# Searching crystals that contain tantalum for a target volume per atom

Which of 12 crystals that contain tantalum has a volume per atom of 11.05 Å³, within 0.30 Å³? Candidates are calculated one at a time with PET-MAD-S 1.6 in UPET 0.3.1.

Candidates and their known mean atomic mass:

```
candidate   structure  mean atomic mass (u)
LuTaN2F2        P-4m2                  70.3
TaBO4        I4_1/amd                  42.6
HfTaW2N4         Pmm2                  97.9
TaWSiC            R3m                 101.2
TaNbW12          Cmmm                 177.1
TaV3B4             Cm                  47.1
Ta2NbMo2C5     I4/mmm                  70.7
Y2TaNbO8        P-4m2                  48.3
TaIn        CsCl type                 147.9
TaNbWC3          I4mm                  82.3
Ta2Ru          I4/mmm                 154.3
Ta3NbAs2P2         Cm                 105.9
```

Previous data on crystals that contain tantalum link a higher mean atomic mass to a larger volume per atom in most cases, and that steers which candidate comes next. For TaWSiC, the first candidate, the calculated volume per atom is 13.34 Å³. The result lies above the target, so the search moves to a lower mean atomic mass. Ta2NbMo2C5, at 70.7 u, gives 10.86 Å³. Close enough to 11.05 Å³. This crystal is the one, found after two runs.